Calculations with VASP at the r2SCAN level were carried out candidate by candidate to find which of 12 crystals of three elements has a volume per atom of 32.41 Å³ within 0.80 Å³.

The mean atomic mass of each candidate, which was already known, is listed in the following table.

<table>
<tr><th>candidate</th><th>structure</th><th>mean atomic mass (u)</th></tr>
<tr><td>AlWO4</td><td>C2/m</td><td>45.8</td></tr>
<tr><td>HfTi3C4</td><td>C2/m</td><td>46.3</td></tr>
<tr><td>Hg2TeSe</td><td>P-4m2</td><td>151.9</td></tr>
<tr><td>ZrSiC2</td><td>Pmm2</td><td>35.8</td></tr>
<tr><td>Li6NCl3</td><td>I4/m</td><td>16.2</td></tr>
<tr><td>Sr3Cd2O5</td><td>Immm</td><td>56.8</td></tr>
<tr><td>WPO5</td><td>P4/nmm</td><td>42.1</td></tr>
<tr><td>Ga3InSb4</td><td>P-43m</td><td>101.4</td></tr>
<tr><td>MgHgF3</td><td>cubic perovskite</td><td>56.4</td></tr>
<tr><td>InAgAu2</td><td>F-43m</td><td>154.2</td></tr>
<tr><td>Cu2AgGe</td><td>Pm</td><td>76.9</td></tr>
<tr><td>Sc3Al2N5</td><td>C2/m</td><td>25.9</td></tr>
</table>

The choice among the candidates is guided by earlier results for crystals of three elements, in which a higher mean atomic mass mostly came with a larger volume per atom. We began with Li6NCl3, whose volume per atom comes out as 15.45 Å³. Since the result falls short of the target, we moved to a higher mean atomic mass and calculated Ga3InSb4 (101.4 u), obtaining 30.40 Å³. The value lies below the target, and the next candidate, Hg2TeSe, has a higher mean atomic mass of 151.9 u. It yields 32.59 Å³. As this value agrees with 32.41 Å³ within the tolerance, this is the crystal sought, and the search ends here.